The task was to find, among 15 films with (100) faces that contain silicon, one whose work function was 4.52 eV within 0.05 eV. Candidates were calculated one at a time with PBEsol in VASP.

From earlier calculations, the candidates had the following values of mean nearest-neighbour distance:

```
candidate        crystal structure                     film  mean nearest-neighbour distance (Å)
CoNi2Si6(100)                 Immm                    3.8 Å                                 2.29
NiSi(100)                        –  10 Å, Si at the surface                                 2.26
Re2SiGe(100)                  P2_1                   14.5 Å                                 2.45
NiIrRuSi6(100)                Imm2                    7.8 Å                                 2.35
HfTi2Si3(100)                    –  11 Å, Hf at the surface                                 2.65
CeFeSi(100)                 P4/nmm                   10.0 Å                                 2.42
HfTiSi2(100)                Pmn2_1                    3.7 Å                                 2.51
LiZrSiAs(100)               P4/nmm                    7.3 Å                                 2.51
Si3GeC2(100)                 I-4m2                    9.8 Å                                 1.96
PdPtSiGe(100)               Pmn2_1                    7.2 Å                                 2.40
WMoSi4(100)                   C2/m                    8.1 Å                                 2.55
CoNiSi4(100)                  Pmmn                    5.6 Å                                 2.29
TaWSi4(100)                   Cmmm                    4.6 Å                                 2.55
PtIrSi2(100)                Pmn2_1                    7.1 Å                                 2.34
Lu2Al2SiGe(100)               Imm2                    7.9 Å                                 2.59
```

Among films with (100) faces that contain silicon, earlier results had shown that the work function was mostly smaller where the mean nearest-neighbour distance was larger. We used this to pick candidates. The first candidate was HfTiSi2(100), with a work function of 4.21 eV. The result was below the target, so CeFeSi(100) came next, at a smaller mean nearest-neighbour distance of 2.42 Å. It gave 3.24 eV. The result for CeFeSi(100) moved away from the target, against the rule of thumb, so the mean nearest-neighbour distance was not all that counted. The search went on. To bring the value up, we picked Si3GeC2(100), with a smaller mean nearest-neighbour distance of 1.96 Å, and obtained 4.48 eV. This crystal was the one sought, which ended the search.